The biaxial strain in the (0001) plane is sought at which ZnSiN2 (R3m) has a density of 4.586 g/cm³ within 0.007 g/cm³. Each run is a MACE-MPA-0 calculation in MACE. Runs can be performed at 0, +0.5, +1 and +1.5 % and at no other setting.

The search begins at 0 %, giving 4.643 g/cm³. The value so far is too high. Since stretching a crystal usually lowers its density, the next setting is +0.5 %, which gives 4.607 g/cm³. The last two runs, joined by a straight line, reach the target at about +0.79 %. The run at +1 %, the nearest setting, yields 4.570 g/cm³. Between the neighbouring settings +0.5 % and +1 %, the results pass the target 4.586 g/cm³ without either coming within the tolerance. Setting +1 % comes closest, with 4.570 g/cm³. By linear interpolation the target would be reached at about +0.78 %.